We want the mean nearest-neighbour distance of GeSn2Pb3 (P3m1) to be 2.7934 Å, within 0.0060 Å, and vary the pressure to get there. The calculations use PBE in GPAW 26.7.0. Possible runs are restricted to the settings 0, 2, 4 and 6 GPa.

We start at 0 GPa and obtain 2.8447 Å.
The value so far is too high. Since pressure usually brings the atoms closer together, the next setting should lie on the side that corrects this, so the next run uses 4 GPa. It gives 2.7587 Å.
A straight line through the last two runs reaches the target at about 2.4 GPa. The nearest available setting is 2 GPa, which gives 2.7968 Å.
The result falls within the tolerance. No further runs are needed.

The table below lists all runs described above, in the order in which they were made.

```
pressure (GPa)  mean nearest-neighbour distance (Å)
0                                            2.8447
4                                            2.7587
2                                            2.7968
```